# Identification of a crystal with a prescribed formation energy among crystals that contain silicon

Which of 11 crystals that contain silicon has a formation energy of -1.29 eV/atom, to within 0.05 eV/atom, is determined by calculating one candidate after another with PBEsol in Quantum ESPRESSO 7.5. Earlier calculations provide the volume per atom of every candidate, as summarised in the table below.

```
candidate            volume per atom (Å³)
CdSiAs2 (R3m)                        24.6
SiGePbC (P3m1)                       19.6
TaCoNiSi2 (I-4m2)                    12.5
Li2TiSiO5 (P4/nmm)                   10.1
Si9Sn (R3m)                          21.3
PtIrSiGe (Pmn2_1)                    15.0
ZrTi2NbSi4 (Pmmm)                    15.3
Zn2CuAuSi2 (F222)                    15.0
Zr3Si3N8 (C2)                        11.8
Ba2Si3Ge (Imm2)                      25.3
Ti3Co3Si2Ge (P-62m)                  12.8
```

The choice of the next candidate was guided by earlier results for crystals that contain silicon, according to which the formation energy mostly rises with the volume per atom. For Ti3Co3Si2Ge, the first candidate, the formation energy is calculated to be -0.77 eV/atom. With the result above the target, Li2TiSiO5 is selected next for its smaller volume per atom of 10.1 Å³. This yields -2.80 eV/atom. A linear estimate from the two most recent results points to a volume per atom of about 12.1 Å³. The nearest remaining candidate is Zr3Si3N8, with 11.8 Å³, for which -1.28 eV/atom is obtained. This is within the tolerance of the target, -1.29 eV/atom, and this crystal is therefore identified as the one sought. The search ended after three runs.